Tuning the mean nearest-neighbour distance of SiGeSn2 (Pmm2) by biaxial strain in the (001) plane

Using GFN1-xTB in tblite 0.8.0, we looked for the biaxial strain in the (001) plane at which the mean nearest-neighbour distance of SiGeSn2 (Pmm2) comes to 2.547 Å, allowing a deviation of 0.001 Å. The available runs are restricted to -2, -1, 0, +1 and +2 %, and intermediate settings were not computed.

The first run, at 0 %, gives 2.540 Å.

So far the result is too low. Because stretching a crystal usually moves its atoms apart, the search continued with +1 % and obtained 2.547 Å. This is within the tolerance, which ends the search after two runs.